Target: a minimum direct gap of 1.350 eV for MgHg3Ge2Se8 (C2), within 0.005 eV. The biaxial strain in the (001) plane is varied in HSE06 runs with VASP 6.6.1. The geometries used here were relaxed with PBE beforehand. Calculations can be done at -0.8, 0, +0.8 and +1.6 % and at no other settings.

A first run at 0 % yields 1.326 eV.
This is below the target. With a single run the direction is unclear, so +1.6 % is tried next: 1.254 eV.
From the last two runs, a straight line points to about -0.53 %. Running at the nearest setting, -0.8 %, gives 1.353 eV.
The target, 1.350 eV, is reached within tolerance, so the search ends here after three runs.

The runs described above are listed below in the order they were made.

| strain (%) | minimum direct gap (eV) |
|---|---|
| 0 | 1.326 |
| 1.6 | 1.254 |
| -0.8 | 1.353 |